We searched 9 crystals that contain zinc for one with a formation energy of −0.54 eV/atom, to within 0.04 eV/atom. Candidates were calculated one after the other with PBEsol in the unnamed plane-wave code. From earlier calculations, the mean nearest-neighbour distance of each candidate is known. We list these values here.

<table>
<tr><th>candidate</th><th>structure</th><th>mean nearest-neighbour distance (Å)</th></tr>
<tr><td>SrZnF4</td><td>P4/mmm</td><td>2.28</td></tr>
<tr><td>ZnNi</td><td>P4/mmm</td><td>2.48</td></tr>
<tr><td>ZnPt</td><td>CsCl type</td><td>2.63</td></tr>
<tr><td>ZnCdO2</td><td>Cmmm</td><td>2.01</td></tr>
<tr><td>Mn2ZnHgSb4</td><td>P-3m1</td><td>2.67</td></tr>
<tr><td>Zn2AlAgS2O2</td><td>Fmm2</td><td>2.04</td></tr>
<tr><td>Mg2ZnHgS4</td><td>P4mm</td><td>2.54</td></tr>
<tr><td>Zn3Cd2TeS4</td><td>Imm2</td><td>2.41</td></tr>
<tr><td>Zn4TeSe2S</td><td>Cm</td><td>2.40</td></tr>
</table>

Earlier results for crystals that contain zinc show that those with a larger mean nearest-neighbour distance mostly have a higher formation energy. We use this to guide the choice of candidates.

We started with Zn2AlAgS2O2, which gives −1.15 eV/atom. This is below the target, so we turned to SrZnF4, whose mean nearest-neighbour distance of 2.28 Å is larger. Its result is −2.97 eV/atom. With SrZnF4, the result went the wrong way, which means the mean nearest-neighbour distance is not all that counts. We nevertheless continue the search. Since the result is too low, we moved to a larger mean nearest-neighbour distance and calculated Mn2ZnHgSb4 (2.67 Å), obtaining 0.06 eV/atom. From the last two results, a straight line suggests a mean nearest-neighbour distance of about 2.59 Å. The nearest candidate still available is ZnPt, with 2.63 Å, and its result is −0.52 eV/atom. With this result, the crystal is identified after four runs.